The search covers 12 films with (010) faces that contain selenium, with the aim of finding an electron affinity of 3.686 eV (tolerance 0.030 eV). Candidates were calculated one after another with HSE06@PBE in GPAW. The structures used in these calculations had previously been relaxed with r2SCAN. The band gap of each candidate, taken from earlier calculations, is listed below.

```
candidate           crystal structure    film  band gap (eV)
BiSeI(010)                       Pnma   4.2 Å            2.9
Cd3Te2Se(010)                    Imm2   6.7 Å            2.2
Tl3AsSe2S(010)                     Cm   4.8 Å            2.6
Cd5Se2S3(010)                      Cm   4.2 Å            2.9
MgCd2Te2Se(010)                    Cm   6.7 Å            2.6
Cd2HgSeS2(010)                     Cm   8.3 Å            2.0
MgZn2Se3(010)                    Imm2   6.1 Å            3.2
ZnCdSe2(010)                   Pmc2_1  21.6 Å            1.9
Li3AlGa2Se3S3(010)                 Cm  16.5 Å            2.0
GeSe2O6(010)                   P2_1/c   7.0 Å            5.0
Cd3Se2S(010)                   Cmc2_1   3.7 Å            2.7
LiInSe2(010)                   Pna2_1  12.6 Å            2.7
```

For films with (010) faces that contain selenium, earlier results indicate that the electron affinity tends to be smaller when the band gap is larger. This was used to select the next candidate.

For Tl3AsSe2S(010), the first candidate, the calculated electron affinity is 2.412 eV. Since the value falls short of the target, ZnCdSe2(010) was taken next because of its smaller band gap of 1.9 eV. The result is 4.217 eV. Since the value exceeds the target, Cd2HgSeS2(010) was taken next because of its larger band gap of 2.0 eV. The result is 4.313 eV. Against the rule of thumb, Cd2HgSeS2(010) lies further from the target. Other factors than the band gap evidently matter. The search continues. To lower the result, a candidate with a larger band gap was selected: Cd3Te2Se(010), with 2.2 eV. It gives 3.703 eV. With this result within the tolerance, the search is complete. It required four runs.